Which strain along [110] under uniaxial stress gives Cs2SnPbCl6 (P4/m) a mean nearest-neighbour distance of 2.889 Å, within 0.001 Å? Calculations with PET-OMAD-S+D3(BJ) in UPET will tell us. Our options for the calculation are -3, -2, -1 and 0 %. Any answer has to be one of these.

We start at 0 % and get 2.901 Å.

So far the result is too high. We know that stretching a crystal usually moves its atoms apart. That points us to -1 %, which comes out at 2.895 Å.

A straight line through the last two runs hits the target at about -2.0 %. The nearest available setting is -2 %, and there we get 2.889 Å.

That is within the tolerance, so we stop.